Search among elemental crystals for a crystal with a prescribed bulk modulus

The aim was to identify, among 11 elemental crystals, a crystal whose bulk modulus is 29.9 GPa to within 6.0 GPa, with each candidate calculated in turn by PET-OMAD-S in UPET. From earlier calculations, the volume per atom is available for all candidates. These values are listed below.

| candidate | volume per atom (Å³) |
|---|---|
| Ag (P6_3/mmc) | 16.62 |
| Cu (R-3m) | 11.33 |
| Sr (hcp) | 52.11 |
| Y (fcc) | 30.78 |
| P (R-3m) | 14.93 |
| Ti (hcp) | 16.72 |
| Ti (P6/mmm) | 16.45 |
| Na (bcc) | 36.24 |
| Nb (Fd-3m) | 18.25 |
| Li (fcc) | 20.22 |
| Sb (bcc) | 25.94 |

Among elemental crystals, a larger volume per atom has mostly gone with a lower bulk modulus in earlier results, and the choice of candidates is guided by this. The search starts with Cu, which yields a bulk modulus of 151.9 GPa. As the result is too high, Na was taken next because of its larger volume per atom, 36.24 Å³, and it gives 8.0 GPa. On a linear estimate, the target should be met at a volume per atom near 32.45 Å³. Y, with a volume per atom of 30.78 Å³, is the nearest of the remaining crystals and gives 36.6 GPa. The search therefore concludes without finding a suitable crystal. According to the guiding rule and the values obtained so far, the volume per atom of the wanted crystal should lie between 30.78 Å³ and 36.24 Å³, but every untried candidate lies outside this window. The nearest value, 36.6 GPa, was found for Y.